The question here concerns BP (wurtzite): for what share of P replaced by Sb is its lattice parameter a equal to 3.17 Å, within 0.03 Å? I address it with PET-OMat-S+D3(BJ), as implemented in UPET. The available data are limited to the settings 0, 16.7, 66.7, 83.3 and 100 %.

At 66.7 %, the starting point, the result is 3.50 Å. The value is above the target, and a single run does not show which way to go. A second calculation at 16.7 % gives 3.25 Å. The straight line through the previous two results meets the target near 1 %. I chose 0 % as the closest setting and obtained 3.17 Å. With 3.17 Å at 0 %, the target is reached, after three runs in all.